Finding the pressure at which B (R-3m) reaches a set volume per atom

This search looks for the pressure at which the volume per atom of B (R-3m) equals 6.86 Å³ within 0.01 Å³. Each run is a PBE+D3 calculation in VASP. Runs are possible at 0, 2.5, 5, 7.5 and 10 GPa, and at no settings outside this list.

I start at 7.5 GPa, which gives 6.94 Å³. At this point the result was too high. It is known that pressure lowers the volume per atom, so the next run used 10 GPa and gave 6.87 Å³. So the answer is 10 GPa, with 6.87 Å³, found in two runs.